Target: a volume per atom of 16.4 Å³ for VS2 (Pa-3), within 0.1 Å³. Variable: biaxial strain in the (001) plane. Method: PBEsol in GPAW. For this search, runs are limited to -2, -1, 0, +1 and +2 %.

Run 1 is made at -1 %. Result: 15.7 Å³.

So far the result is too low. It is known that stretching a crystal usually gives it more volume. The next setting is therefore +1 %, and it yields 16.1 Å³.

By a linear estimate through the last two points, the target lies at about +2.5 %. The next run uses +2 % and yields 16.4 Å³.

This is within the tolerance of the target, and the search stops after three runs.